**Selecting from crystals that contain niobium by density**

Question: which of 9 crystals that contain niobium has a density of 6.704 g/cm³, within 0.100 g/cm³? The density is calculated for one candidate at a time with PW91 in Quantum ESPRESSO 7.5.

The table gives the known mean atomic mass of each candidate.

<table>
<tr><th>candidate</th><th>mean atomic mass (u)</th></tr>
<tr><td>HfNb2CN2 (P-3m1)</td><td>67.4</td></tr>
<tr><td>NbN (WC type)</td><td>53.5</td></tr>
<tr><td>NbN (rock salt)</td><td>53.5</td></tr>
<tr><td>TiNbN2 (P-3m1)</td><td>42.2</td></tr>
<tr><td>Li2NbBiO6 (R-3)</td><td>41.2</td></tr>
<tr><td>HfNb2N3 (P-3m1)</td><td>67.7</td></tr>
<tr><td>NbMoN2 (P-3m1)</td><td>54.2</td></tr>
<tr><td>Nb3Sb (Pm-3n)</td><td>100.1</td></tr>
<tr><td>Nb6BiSb (Pm-3)</td><td>111.0</td></tr>
</table>

Earlier results for crystals that contain niobium show that a higher mean atomic mass mostly goes with a higher density. This guides the choice of the next candidate.

For Li2NbBiO6, calculated first, the result is 5.913 g/cm³.

Being below the target, this result points to a crystal with a higher mean atomic mass. NbMoN2, whose mean atomic mass is 54.2 u, gives 8.599 g/cm³.

A straight line through the last two results puts the target at a mean atomic mass of about 45.0 u. Nearest among those left: TiNbN2 (42.2 u), giving 6.719 g/cm³.

This crystal meets the target within tolerance, found after three runs. End of search.